The question is which of 8 crystals that contain boron has a band gap of 3.0 eV, within 0.2 eV. I calculated the band gap for one candidate at a time, with HSE06 in VASP.

The candidates and their known mean atomic mass:

| candidate | structure | mean atomic mass (u) |
|---|---|---|
| BN | Fmm2 | 12.41 |
| GaBAs2 | I-42d | 57.59 |
| Sc3BN4 | P3m1 | 25.21 |
| Ga2BAs3 | P3m1 | 62.50 |
| GaBAs2 | P-4m2 | 57.59 |
| BN | zinc blende | 12.41 |
| Ga3BAs4 | Amm2 | 64.96 |
| BP | zinc blende | 20.89 |

Earlier results for crystals that contain boron show that those with a higher mean atomic mass mostly have a smaller band gap. I used that to choose among the candidates.

1. The search began with GaBAs2 (I-42d). That gives 1.6 eV.
2. That is too low. So the next candidate has a lower mean atomic mass: Sc3BN4, at 25.21 u. It gives 2.9 eV.

Sc3BN4 meets the target with 2.9 eV. That took two runs.